This entry searches 11 crystals of space group P6/mmm that contain chlorine for a volume per atom of 14.9 Å³ within 1.0 Å³, calculating one candidate at a time by PBE in VASP 6.6.1.

The table below gives the known mean atomic mass of all candidates.

| candidate | mean atomic mass (u) |
|---|---|
| Ti2Cl | 43.73 |
| HoAuCl4 | 83.95 |
| Si5Cl | 29.31 |
| WTe3Cl2 | 106.26 |
| Ba2BCl | 80.23 |
| AlClF2 | 25.11 |
| KTe2Cl | 82.44 |
| Nd2Y2Cl | 100.35 |
| B3N2Cl | 15.98 |
| Be2SbCl | 43.81 |
| Ni2Cl | 50.95 |

Among crystals of space group P6/mmm that contain chlorine, a higher mean atomic mass has mostly gone with a larger volume per atom in earlier results. I let this guide which candidate to try.

1. The first candidate is KTe2Cl, and its volume per atom comes out as 41.5 Å³.
2. That is too high, so I turn to a crystal with a lower mean atomic mass: B3N2Cl, whose mean atomic mass is 15.98 u. It gives 15.8 Å³.

This crystal meets the target of 14.9 Å³, so the search ends here.